Which of 13 crystals of space group Pmmm has a density of 7.039 g/cm³, within 0.200 g/cm³, was determined by calculating the density of the candidates one by one with SevenNet-0 in SevenNet 0.13.0.

The candidates are listed below together with their known mean atomic mass.

```
candidate,mean atomic mass (u)
MnFe2CoNi4,57.54
TaNbW2,160.38
TiTaAl2,70.70
NaZnHBr2,49.84
Li2MgAg,36.51
Ti2TaNbB8,38.01
NaZnHCl2,32.06
Fe2Ni5Rh,63.51
MnFe2Ni,56.33
NaZnHI2,68.64
AlCuRh,64.48
AlCu3,54.41
ZrGe3O8,36.43
```

Earlier results for crystals of space group Pmmm show that those with a higher mean atomic mass mostly have a higher density. This trend was used to guide the choice of candidates.

For NaZnHBr2, the first candidate, the density was calculated as 4.062 g/cm³.

As the value was too low, TiTaAl2 was taken next because of its higher mean atomic mass of 70.70 u. A value of 7.131 g/cm³ was obtained.

With 7.131 g/cm³, TiTaAl2 satisfies the target of 7.039 g/cm³, and the search was concluded after two runs.